The aim is the biaxial strain in the (100) plane at which Na3BN2 (P2_1/c) has a density of 2.164 g/cm³ (tolerance 0.004 g/cm³). Runs were done with PET-OMat-S in UPET. Only -1.6, -0.8, 0, +0.8 and +1.6 % can be run, and nothing in between.

I began at 0 % and got 2.118 g/cm³. The last value is too low, and stretching a crystal usually lowers its density. The next setting is therefore -0.8 %, with a result of 2.141 g/cm³.

A straight line through the last two runs hits the target at about -1.60 %. The nearest available setting is -1.6 %, which gives 2.163 g/cm³. The target was 2.164 g/cm³, and this result is within the tolerance, which ends the search.